## Matching a required Young's modulus within crystals that contain potassium

The task is to find, among 12 crystals that contain potassium, one whose Young's modulus is 17.8 GPa within 4.0 GPa. The Young's modulus comes from PBEsol calculations in the unnamed code, run for one candidate at a time.

Earlier calculations already provide the formation energy of all candidates:

```
candidate         structure  formation energy (eV/atom)
K2ZnCdP2              P-6m2                     -0.3673
Rb2KF3                 C2/c                     -2.6769
RbKNb2O6                R3m                     -2.5657
KTaO3      cubic perovskite                     -2.7377
K2TiSb2S6               P-3                     -0.9190
RbKBi2F8               P2/m                     -2.5768
K2Na3Br5             I4/mmm                     -1.7226
KLiMnCl6               P312                     -1.3891
K2BrClO6                R3m                     -0.7753
KLaHfO4              P4/nmm                     -3.1295
KNa2Cl3                Immm                     -1.8785
K5NaMnCl8              Immm                     -1.7891
```

For crystals that contain potassium, earlier results link a higher formation energy to a lower Young's modulus in most cases. This is used to pick the next candidate.

For RbKNb2O6, the first candidate, the result is 105.3 GPa.

To bring the value down, the next candidate has a higher formation energy: K2Na3Br5 (-1.7226 eV/atom). The result is 24.7 GPa.

That is too high, so the next pick has a higher formation energy: KLiMnCl6, with -1.3891 eV/atom. It gives 18.2 GPa.

The value is acceptably close to 17.8 GPa, which makes this crystal the answer.